This report tracks a search among 14 crystals that contain gallium for a minimum direct gap of 3.6 eV within 0.1 eV, using LDA in CP2K, one candidate per run. Known volume per atom of the candidates, from earlier calculations:

| candidate | volume per atom (Å³) |
|---|---|
| ScGaN2 (P3m1) | 12.50 |
| Al3Ga5As8 (Cm) | 22.25 |
| GaB3AsN3 (Cm) | 11.71 |
| ScAlGaInN4 (Cm) | 10.16 |
| Al3Ga2As2P3 (R3m) | 20.82 |
| Al3GaIn2N6 (Cm) | 11.87 |
| Al3Ga4Sb7 (R3m) | 28.04 |
| GaInSe2 (P-3m1) | 26.02 |
| AlGaCu2S4 (I-4) | 17.73 |
| Al4Ga2As4PN (C222) | 19.26 |
| Ga4TeSeS2 (P3m1) | 23.52 |
| Al2GaB3P6 (P3m1) | 15.38 |
| AlGaAg2O4 (P-3m1) | 11.18 |
| GaHO2 (Pnnm) | 7.61 |

In earlier results for crystals that contain gallium, the minimum direct gap is mostly smaller where the volume per atom is larger. This is used to pick candidates.

1. The first calculation, for Al3Ga4Sb7, gives 0.5 eV.
2. Since the value is too low, we pick GaHO2, whose volume per atom is smaller at 7.61 Å³. The result is 3.6 eV.

This is the crystal that was looked for, and the search ends.